The question is at which strain along [100] under uniaxial stress the density of Au4Br2N3Cl (C2) reaches 8.67 g/cm³, within 0.01 g/cm³. This can be answered with calculations using r2SCAN in VASP 6.6.1. Of all the settings one might want, only -3, -1.5, 0, +1.5 and +3 % can actually be computed.

The first run, at 0 %, gives 8.58 g/cm³. The value so far is too low. Since stretching a crystal usually lowers its density, the next setting to try is −1.5 %, which gives 8.62 g/cm³.

A straight line through the last two runs reaches the target at about −3.4 %. The nearest available setting is −3 %, which gives 8.67 g/cm³. That is within tolerance of the target, so the search stops here.